## Screening films that contain selenium for a target work function

The question was which of 13 films that contain selenium had a work function of 5.13 eV, within 0.05 eV. The work function was calculated for one candidate at a time with PBEsol in the unnamed code. For each candidate, the mean nearest-neighbour distance from earlier calculations is collected in the table below.

| candidate | crystal structure | film | mean nearest-neighbour distance (Å) |
|---|---|---|---|
| Cu2GeSe2S(100) | Imm2 | 11.7 Å | 2.2785 |
| BaMo3Se3(0001) | P6_3/m | 11.2 Å | 2.6723 |
| Ba2TiMnSe6(10-10) | P-3m1 | 12.0 Å | 2.6134 |
| SnPb4Se5(11-20) | R-3m | 6.4 Å | 2.8114 |
| PdSe2(001) | Pa-3 | 9.5 Å | 2.4505 |
| Te11Se(001) | C2 | 17.7 Å | 2.8706 |
| TiSnSe(11-20) | P3m1 | 5.0 Å | 2.5661 |
| Sc5As4Se(110) | I4/m | 12.1 Å | 2.6020 |
| Zr4SeS3(10-10) | – | 12 Å, Se at the surface | 2.5743 |
| V4SeO7(110) | – | 13 Å, Se at the surface | 1.9145 |
| TiSe(10-10) | NiAs type | 8.7 Å | 2.4827 |
| NbPSe(100) | Immm | 5.1 Å | 2.4321 |
| RuPSe(010) | P2_1/c | 11.8 Å | 2.3287 |

Earlier results for films that contain selenium showed that those with a larger mean nearest-neighbour distance mostly had a smaller work function, and this guided the choice of candidates.

The first candidate was NbPSe(100), whose work function came out as 4.55 eV. Since the result was too low, the next candidate was chosen with a smaller mean nearest-neighbour distance. This was RuPSe(010) (2.3287 Å), which gave 4.77 eV. To bring the value up, the search moved to a smaller mean nearest-neighbour distance: Cu2GeSe2S(100), with 2.2785 Å, gave 5.18 eV. With this result the crystal being looked for had been found, after three runs.